## Mean nearest-neighbour distance of Ta2Nb3VC6 (C2/m) as a function of biaxial strain in the (100) plane

Search for the biaxial strain in the (100) plane that brings the mean nearest-neighbour distance of Ta2Nb3VC6 (C2/m) to 2.158 Å, within 0.001 Å. The values are calculated with PET-OMAD-S in UPET. Only the following settings are available: 0, +0.75, +1.5 and +2.25 %.

The first run is at 0 %. It gives 2.164 Å. A value that is too high at an end setting leaves one direction open. The search takes that direction. +0.75 % gives 2.163 Å.

Go further in the same direction. At +1.5 %, the result is 2.158 Å. The target was 2.158 Å. This result is within the tolerance, so the search ends.